**Data for crystals that contain silicon: locating a given Debye temperature**

The aim is to find which of 10 crystals that contain silicon has a Debye temperature of 557.0 K, to within 7.0 K. The Debye temperature is calculated with SevenNet-l3i5 in SevenNet, one candidate at a time. Each candidate is listed below together with its mean atomic mass, which is already known.

```
candidate,structure,mean atomic mass (u)
VCo2PdSi2,P2_1/m,55
Si7C,Pmm2,26
FeRuSiP,Pm,54
Ca6SiSnO2,Fm-3m,42
SnSiO3,P2/c,39
HfNbCo4Mo2Si4,Pm,68
Si3Sn7,R3m,92
Hf3Si2Ge2SnO16,C2,46
SiGe2SnO8,Immm,35
Mg4SiSnO8,P3m1,27
```

Earlier results for crystals that contain silicon show that those with a higher mean atomic mass mostly have a lower Debye temperature. This trend, which holds for crystals that contain silicon, guides the choice of candidates.

Beginning with Ca6SiSnO2, the result is 394.9 K. This is too low, so the next candidate has a lower mean atomic mass: Si7C, with 26 u. It gives 558.8 K. This crystal matches the target within the tolerance and is the one sought.